Here the task is to find the biaxial strain in the (100) plane that brings the in-plane stress of AlCu6Ge (Pmm2) to -6.610 GPa, with a tolerance of 0.500 GPa. The runs are done with PBEsol in the unnamed code. Keep in mind that the only settings I am able to compute are -2, -1, +1 and +2 %.

At +2 % I obtain 4.646 GPa. The current result is too high. I use the fact that more stretching needs more tensile stress, so -1 % is the natural next step. It gives -2.895 GPa. Drawing a straight line through the last two results, I expect the target near -2.5 %. I take the closest available setting, -2 %, and get -6.276 GPa. At -2 %, with -6.276 GPa, the target of -6.610 GPa is met after three runs.